Searching among crystals that contain titanium for a crystal with a chosen formation energy

This search looks among 13 crystals that contain titanium for a formation energy of -0.42 eV/atom within 0.06 eV/atom. Each candidate is calculated in turn with PBE in CP2K.

Listed here is volume per atom for the candidates, as found in earlier calculations.

\begin{tabular}{lr}
\hline
candidate & volume per atom (Å³) \\
\hline
Ti2VCN2 (P3m1) & 9.47 \\
Ti3SiO8 (Cmmm) & 10.02 \\
TiMo3N4 (Pm-3m) & 10.13 \\
Ti2AlC (P6\_3/mmc) & 13.97 \\
Ti2NCl (P-6m2) & 12.59 \\
Ti3TaSi3Ge (Pm) & 15.32 \\
TiNb4C2N3 (R3m) & 10.90 \\
Hf4TiN5 (I4/mmm) & 11.27 \\
ZrTiC2 (P4/mmm) & 11.80 \\
Ti2SiGe3 (C222\_1) & 15.77 \\
ZrTiSi2Ge2 (P2) & 16.54 \\
ZrTiS4 (P4/nbm) & 19.93 \\
ZrTi2WN4 (P-3m1) & 10.61 \\
\hline
\end{tabular}

In earlier results for crystals that contain titanium, volume per atom and formation energy mostly rise together: a larger volume per atom goes with a higher formation energy. This guides the choice.

A first calculation on Ti3TaSi3Ge yields -0.62 eV/atom. Since the result is too low, ZrTiSi2Ge2 is chosen next for its larger volume per atom of 16.54 Å³, and it gives -0.47 eV/atom. Here the result is within the tolerance around the target -0.42 eV/atom, so this is the crystal sought.